The question is which of 9 crystals of space group P3m1 that contain selenium has a formation energy of -0.49 eV/atom, within 0.02 eV/atom. The formation energy is calculated for one candidate at a time with PET-OMat-S+D3(BJ) in UPET.

Values of the volume per atom are available for every candidate from prior calculations. They are given in the table.

| candidate | volume per atom (Å³) |
|---|---|
| ZnCd3Te2Se2 | 30.05 |
| Zn3TeSeS | 23.35 |
| Zn2TeSe | 25.46 |
| GaTlTeSe | 30.12 |
| TiSn2Se5S | 23.68 |
| Cd3TeSeS | 29.36 |
| Al8Se5S3 | 23.26 |
| Hg3TeSeS | 30.11 |
| HfSnSe3S | 24.16 |

The selection relies on a trend found earlier for crystals of space group P3m1 that contain selenium: a larger volume per atom mostly accompanies a higher formation energy.

The first candidate is HfSnSe3S, whose formation energy comes out as -0.89 eV/atom. The result falls short of the target. The next candidate is therefore ZnCd3Te2Se2, whose volume per atom is larger at 30.05 Å³. Its result is -0.42 eV/atom. The last two results, connected by a straight line, point to a volume per atom of about 29.17 Å³. The next candidate is therefore Cd3TeSeS, whose volume per atom of 29.36 Å³ is closest. Its result is -0.50 eV/atom. Since this crystal matches the target of -0.49 eV/atom, the search concludes with it.